## Search for a wanted formation energy among crystals of space group P4/mmm

Out of 14 crystals of space group P4/mmm, one with a formation energy of -1.448 eV/atom is wanted, within 0.090 eV/atom. The formation energy of each candidate is calculated separately, with PBEsol in Quantum ESPRESSO. The known mean atomic mass of all candidates is listed below.

| candidate | mean atomic mass (u) |
|---|---|
| V2InAgO6 | 42 |
| TiNbO4 | 34 |
| Ca2Ir2O5 | 61 |
| Y2ZnRh | 87 |
| YInN2 | 58 |
| BaCaRu2O6 | 48 |
| MnCoPt6 | 161 |
| Sc2ZnPb | 91 |
| CsPbI2Br | 135 |
| YScIn2N4 | 52 |
| BaSrBi6 | 185 |
| Sr3MgFe2O6 | 41 |
| HfTaNb2N4 | 75 |
| KScHf2O6 | 54 |

Among crystals of space group P4/mmm, a higher mean atomic mass has mostly gone together with a higher formation energy in earlier results, and the search uses this to choose the next candidate.

We start with TiNbO4, which gives -2.716 eV/atom. That is too low. A candidate with a higher mean atomic mass is needed, so Sc2ZnPb (91 u) comes next and gives -0.372 eV/atom. A straight line through the last two results puts the target at a mean atomic mass of about 65 u. Of the candidates left, Ca2Ir2O5 comes nearest, at 61 u, and it gives -1.429 eV/atom. With this result, the search for a crystal near -1.448 eV/atom is complete.